Screening crystals of space group R3 by elastic constant C44

PBEsol calculations in VASP 6.6.1 are run on 13 crystals of space group R3, one at a time, until one shows an elastic constant C44 of 12 GPa within 3 GPa.

The volume per atom of every candidate is known from earlier calculations and listed below.

\begin{tabular}{lr}
\hline
candidate & volume per atom (Å³) \\
\hline
MgZn5O6 & 11.9 \\
Co3NiSi3Ge & 11.0 \\
Cd2GeSnO6 & 11.4 \\
Co3PdSi4 & 11.4 \\
ScAl2InS6 & 19.1 \\
ScAl2InSe6 & 22.4 \\
Ag3SCl & 20.5 \\
B6PN5 & 6.8 \\
Al5GaN6 & 10.6 \\
LuAlGa2O6 & 10.3 \\
Sc3BiO6 & 12.5 \\
ScAl3O6 & 9.2 \\
ZnSnBi2O6 & 13.4 \\
\hline
\end{tabular}

Earlier calculations on crystals of space group R3 show volumes per atom and elastic constants C44 mostly moving in opposite directions: a larger volume per atom tends to come with a lower elastic constant C44. The search relies on this.

For MgZn5O6, the first candidate, the calculated elastic constant C44 is 37 GPa.

This is too high, so the next candidate has a larger volume per atom: ZnSnBi2O6, at 13.4 Å³. It gives 31 GPa.

The last two results, joined by a straight line, point to a volume per atom of roughly 18.1 Å³. Among those left, ScAl2InS6 is closest at 19.1 Å³, and its result is 39 GPa.

The rule of thumb fails for ScAl2InS6, whose result is further from the target. Since the volume per atom does not tell the whole story, the search continues. To bring the value down, the next choice has a larger volume per atom: Ag3SCl, with 20.5 Å³, giving 14 GPa.

This crystal is the one that was looked for, so the search ends after four runs.